# A search of crystals that contain tin for a specified Debye temperature

Using PET-OMat-S in UPET 0.3.1, the Debye temperature is calculated for one candidate after another, in order to find which of 13 crystals that contain tin reaches 119 K within 7 K.

The mean nearest-neighbour distance of each candidate is known from earlier calculations and is listed below.

| candidate | mean nearest-neighbour distance (Å) |
|---|---|
| Pd3Sn7 (Im-3m) | 2.86 |
| Ge4Sn3Se7 (C2/m) | 2.82 |
| Hf3Sn3N8 (R3) | 2.06 |
| Nb3Ru3Si2GeSn (Pm) | 2.49 |
| Si2Ge7Sn3 (Cm) | 2.52 |
| TiSnP2N6 (Imm2) | 1.72 |
| AlCu12Sn3 (P-6m2) | 2.60 |
| CuPdSn (I4/mmm) | 2.68 |
| Ge4Sn3S7 (C2/m) | 2.69 |
| ZrCo2SnH6 (Amm2) | 1.73 |
| InPtSn (P4/mmm) | 2.80 |
| Pd3Sn2Sb2 (Cm) | 2.74 |
| NbSnPbC (P3m1) | 2.32 |

The choice is guided by earlier results for crystals that contain tin: where the mean nearest-neighbour distance is larger, the Debye temperature mostly takes a smaller value. The first candidate is Ge4Sn3S7, whose Debye temperature comes out as 302 K. Since the value is too high, a candidate with a larger mean nearest-neighbour distance is chosen, namely Pd3Sn7 (2.86 Å). The calculation gives 123 K. This lies within the tolerance, and the crystal is accordingly the one sought.